### InAgBr2 (R3m): finding the pressure that gives a chosen mean nearest-neighbour distance

The task is to find the pressure that gives InAgBr2 (R3m) a mean nearest-neighbour distance of 2.749 Å, to within 0.006 Å. The mean nearest-neighbour distance is calculated with PBEsol in VASP. The available runs are limited to 0, 1, 2, 3 and 4 GPa.

The first run, at 3 GPa, gives 2.656 Å. At this stage the value is too low. Because pressure usually brings the atoms closer together, the search moves to 2 GPa. The result is 2.678 Å.

A further step in the same direction is needed. The run at 1 GPa gives 2.719 Å. A linear estimate from the last two runs puts the target near 0.3 GPa. We run at 0 GPa, the closest available setting, and obtain 2.753 Å. This meets the target of 2.749 Å within the tolerance. The search stops after four runs.